# Biaxial strain in the (001) plane as a control on the volume per atom of NaH (rock salt)

This search targets a volume per atom of 13.27 Å³, within 0.03 Å³, for NaH (rock salt). The variable is the biaxial strain in the (001) plane, and PET-OMAD-S calculations in UPET 0.3.1 supply each value. Only the settings -2.25, -1.5, -0.75 and 0 % enter the calculations, so the answer must come from among them.

Starting at −1.5 %, we find 13.44 Å³. The value so far is too high. Since stretching a crystal usually gives it more volume, the search moves to −2.25 %, which gives 13.26 Å³. This meets the target of 13.27 Å³ within the tolerance, so no further runs are needed.